**Setting the strain normal to the plane of InCu3O2 (R-3m) through the biaxial strain in the (0001) plane**

Take InCu3O2 (R-3m). We change its biaxial strain in the (0001) plane until the strain normal to the plane is −1.62 %, within 0.20 %. The calculations are PET-OMAD-S, done in UPET. There are runs at -1.6, -0.8, +0.8 and +1.6 %. Those are the only settings we can use.

We start at +0.8 %. The result is −0.81 %.

Right now we are too high. From physics, a crystal that is stretched in a plane usually gets thinner across it. So the next run should use +1.6 %. That run gives −1.67 %. This meets the target −1.62 % within the tolerance. No more runs are needed.